Among 8 crystals that contain selenium, the task is to identify a crystal whose mean nearest-neighbour distance equals 2.67 Å within 0.01 Å. Each candidate in turn is calculated with SevenNet-0 in SevenNet 0.13.0. The table below lists the candidates together with their mean atomic mass, which is already known.

```
candidate,mean atomic mass (u)
Zr2SeN (R-3m),68.9
ZnSnTeSe (R3m),97.7
Mg3HgSeS3 (P3m1),56.1
GePbSe4 (Cmmm),99.3
AlInSe3 (P6_3/mmc),75.7
Rb2CdSeSO6 (R-3m),44.6
CdSnSe2 (R3m),97.3
Li2NbSe2 (P-4m2),52.9
```

For crystals that contain selenium, it is known from earlier results that the mean atomic mass and the mean nearest-neighbour distance mostly rise together: those with a higher mean atomic mass tend to have a larger mean nearest-neighbour distance. This served as a guide in choosing.

Starting with CdSnSe2, the calculated mean nearest-neighbour distance is 2.74 Å. Since the result lies above the target, the next candidate should have a lower mean atomic mass. This is Zr2SeN, with 68.9 u, and its calculation gives 2.44 Å. With the result too low, AlInSe3 is chosen next for its higher mean atomic mass of 75.7 u. It gives 2.58 Å. The search therefore ends here. Following the guiding rule and the values computed so far, a mean atomic mass between 75.7 u and 97.3 u would be expected for the crystal sought, although no untried candidate falls between these two values. The nearest result, against a target of 2.67 Å, was 2.74 Å for CdSnSe2.